The question now is which of 10 films with (11-20) faces has a surface energy of 0.512 J/m², to within 0.040 J/m². I calculate the surface energy with PET-OMAD-S in UPET 0.3.1, one candidate at a time. For each candidate the mean nearest-neighbour distance is already available from earlier calculations. I list them here.

| candidate | crystal structure | film | mean nearest-neighbour distance (Å) |
|---|---|---|---|
| Al6Cu3Ir(11-20) | P3m1 | 8.3 Å | 2.45 |
| AuPtSn2(11-20) | P-3m1 | 6.4 Å | 2.69 |
| MgZn3O4(11-20) | P3m1 | 8.1 Å | 1.92 |
| MgCdTe2(11-20) | R3m | 7.0 Å | 2.75 |
| CaGe2(11-20) | CdI2 type | 14.2 Å | 2.68 |
| Li2CdGe2Sn(11-20) | R3m | 6.7 Å | 2.68 |
| CuAuSn2(11-20) | P312 | 3.7 Å | 2.62 |
| Mg3ZnO4(11-20) | R-3m | 4.5 Å | 2.04 |
| SnPbTeS(11-20) | R3m | 8.6 Å | 2.75 |
| InAlSb2(11-20) | R3m | 9.1 Å | 2.70 |

Earlier results for films with (11-20) faces show that those with a larger mean nearest-neighbour distance mostly have a lower surface energy. I use this to guide my choice.

I start with CaGe2(11-20), whose surface energy comes out at 0.727 J/m². The result is too high. The next candidate should have a larger mean nearest-neighbour distance, so I take MgCdTe2(11-20), with 2.75 Å, and obtain 0.321 J/m². Drawing a straight line through the two latest points, I expect the target at a mean nearest-neighbour distance of about 2.72 Å. I take InAlSb2(11-20), at 2.70 Å, the nearest one left, and obtain 0.485 J/m². The result lies within the tolerance of the target, which makes this the crystal I wanted.